Task: find the pressure at which CuSn3 (C2/m) has a volume per atom of 20.963 Å³ (tolerance 0.080 Å³). Calculations are run with PBEsol in VASP 6.6.1. Runs are possible only at the following settings: 0, 2, 4 and 6 GPa.

Run 1, at 0 GPa: 22.686 Å³.
Result so far: too high. It is known that pressure lowers the volume per atom. Accordingly, 4 GPa was run next and gave 21.476 Å³.
The last two runs, joined by a straight line, put the target near 5.7 GPa. At 6 GPa, the nearest available setting, 20.988 Å³ is obtained.
The result lies within the tolerance of the target, so the search was ended after three runs.